Which of 11 films that contain zinc reaches a work function of 4.99 eV within 0.07 eV? I address this with PBEsol calculations in the unnamed plane-wave code, one candidate after another. Earlier calculations give the mean nearest-neighbour distance for each candidate, as summarised below.

| candidate | crystal structure | film | mean nearest-neighbour distance (Å) |
|---|---|---|---|
| Zn2Al7(10-10) | P-31m | 8.5 Å | 2.700 |
| ZnAl3C3(11-20) | R3m | 8.4 Å | 1.958 |
| Li6ZnAg(10-10) | R-3m | 3.9 Å | 2.638 |
| Sr5Zn2Al3Ge5(11-20) | – | 11 Å, Zn at the surface | 2.695 |
| ZnAlCo4Cu2(001) | – | 8 Å, Zn at the surface | 2.416 |
| SrZn2Ag(110) | P4/mmm | 4.9 Å | 2.802 |
| CaZnNiP2(100) | I-4m2 | 3.9 Å | 2.351 |
| Zn4NiCuPt2(110) | – | 9 Å, Cu at the surface | 2.545 |
| Zn5Ga5Cu3Au2Ir5(100) | – | 10 Å, Au at the surface | 2.568 |
| Th2Zn3Cd3(0001) | – | 10 Å, Zn at the surface | 2.856 |
| Mg3Zn2O5(100) | C2/m | 4.3 Å | 1.885 |

Since earlier results for films that contain zinc mostly pair a larger mean nearest-neighbour distance with a smaller work function, I use the mean nearest-neighbour distance to pick which candidate to try.

The first candidate is Zn2Al7(10-10), for which I obtain 3.93 eV.

The value lies below the target, so I select CaZnNiP2(100), with a smaller mean nearest-neighbour distance of 2.351 Å. I find 4.42 eV.

Following a straight line through the last two results, the target should lie near a mean nearest-neighbour distance of 1.945 Å. The closest remaining candidate, ZnAl3C3(11-20) at 1.958 Å, gives 4.90 eV.

The result falls short of the target. I therefore choose Mg3Zn2O5(100), whose mean nearest-neighbour distance is smaller at 1.885 Å, and obtain 5.23 eV.

For a target of 4.99 eV, the results so far narrow the expected mean nearest-neighbour distance to the interval from 1.885 Å to 1.958 Å. None of the untried candidates lies within this interval, and the search therefore ends without a hit. The best result, obtained for ZnAl3C3(11-20), was 4.90 eV.